There are 10 candidates, all of them crystals that contain gallium. We want one with a minimum direct gap of 1.6 eV, accurate to 0.1 eV. The calculations use r2SCAN, run in VASP. Before starting, we collect the formation energy of each candidate. These results come from earlier calculations and appear in the table below.

```
candidate,structure,formation energy (eV/atom)
Al5Ga3N8,P1,-1.3105
Ga3Sb2As,I-4m2,-0.2748
Ga4InP5,Cm,-0.4770
YGaO3,P6_3/mmc,-3.0229
AlGaIn8As10,Cm,-0.4122
La2Sc2Ga2InN7,Imm2,-0.9566
Y3Al3Ga2N8,P3m1,-1.2440
Al2GaInN4,P-42m,-0.9738
AlGa5Sb4As2,Cm,-0.2920
Ga4InAs5,I-4m2,-0.4304
```

Earlier results give us a guide for crystals that contain gallium. In them, the formation energy and the minimum direct gap mostly move in opposite directions. So a higher formation energy points to a smaller minimum direct gap. A first calculation for AlGaIn8As10 yields a minimum direct gap of 0.3 eV. This is too low. So we choose a crystal with a lower formation energy: Al5Ga3N8, with −1.3105 eV/atom. It gives 3.9 eV. A linear estimate from the last two results suggests a formation energy of about −0.7366 eV/atom. Among those left, La2Sc2Ga2InN7 is nearest, at −0.9566 eV/atom. Its result is 0.9 eV. The linear estimate gives a formation energy of −1.0392 eV/atom. The best match left is Al2GaInN4, at −0.9738 eV/atom. The calculation gives 2.4 eV. The results so far, together with the rule that guided the search, place the wanted crystal at a formation energy between −0.9738 eV/atom and −0.9566 eV/atom. None of the untried candidates has a formation energy in that range. The closest result was that of La2Sc2Ga2InN7, at 0.9 eV. The search therefore ends here without a match.